# Search over biaxial strain in the (001) plane for a target basal-plane Drude plasma energy in NbC (rock salt)

We want to know the biaxial strain in the (001) plane at which NbC (rock salt) has a basal-plane Drude plasma energy of 7.484 eV, to within 0.020 eV. The runs below were done with r2SCAN in the unnamed code. Calculations are available only at the following settings: -1.6, -0.8, +0.8 and +1.6 %.

A first calculation at +0.8 % yields 7.590 eV. That is too high, and one run alone does not show which way to go, so a second run is made at +1.6 %. It gives 7.490 eV. The result lies within the tolerance, and no further runs are needed.